We search 14 crystals that contain nickel for a Debye temperature of 349.9 K, allowing a deviation of 8.0 K. The calculations, one candidate at a time, use SevenNet-l3i5 in SevenNet 0.13.0.

The table below lists the volume per atom of every candidate, taken from earlier calculations.

```
candidate       structure  volume per atom (Å³)
NiRuGe2            P4/mmm                  13.3
Al5Ni2Cu2Pt          P3m1                  14.4
Ni4Ru5             I4/mmm                  12.6
YNiSb        half-Heusler                  21.4
Y4NiPt3Sb4          P-43m                  23.6
Co3Ni4Cu             P2/m                  10.9
Hf2NiRu           Heusler                  16.7
TaCoNiIr             Pmmm                  13.3
CoNi2AuSi4             Pm                  13.3
CoNiPt2              Pmmm                  13.4
Co2NiRh              P3m1                  11.9
CoNiRuSi6            I4mm                  13.7
Ni6Ru2Si3Ge            Pm                  12.0
Al3NiPtIr            P4mm                  13.6
```

We can guide the search with a trend seen in earlier results for crystals that contain nickel: where the volume per atom is larger, the Debye temperature is mostly lower.

We begin the search with NiRuGe2, obtaining a Debye temperature of 214.7 K.

Too low. A crystal with a smaller volume per atom should bring us closer, so we try Co3Ni4Cu with 10.9 Å³, which gives 471.1 K.

From the last two results, a linear estimate gives a volume per atom of roughly 12.0 Å³. Among the candidates left, Ni6Ru2Si3Ge is nearest with 12.0 Å³. The result is 349.9 K.

The search among the crystals is complete, since this one meets the target of 349.9 K.